Identification of a crystal with a prescribed volume per atom among crystals of space group P1

Which of 11 crystals of space group P1 has a volume per atom of 12.915 Å³, within 0.600 Å³, is examined here with PBEsol+D3 in SIESTA 5.4.2, the volume per atom being calculated for one candidate at a time. Known values of the mean atomic mass for the candidates are collected in the following table.

```
candidate      mean atomic mass (u)
GaAg2BTeSe3                   82.60
La2B4BrClO8                   35.28
Ga6AsP4N                      52.60
Ga6Sb2As3P                    76.47
AlIn4SbAsP3                   77.59
Ga6Sb2AsP3                    69.14
Al2In4SbAs3P2                 76.81
GeSnTe3S                     101.03
GaAg2BTe3Se                   94.76
AlIn4SbAs3P                   86.38
MgZn2CdO4                     41.43
```

Among crystals of space group P1, a higher mean atomic mass has been found in earlier results to go mostly with a larger volume per atom, and the selection was guided accordingly.

1. The first candidate is Ga6Sb2AsP3, for which a volume per atom of 23.090 Å³ is obtained.
2. The value is too high, and La2B4BrClO8, having a lower mean atomic mass of 35.28 u, is therefore examined. It gives 13.241 Å³.

The target of 12.915 Å³ is reached within the tolerance, and the search was completed after two runs with this crystal.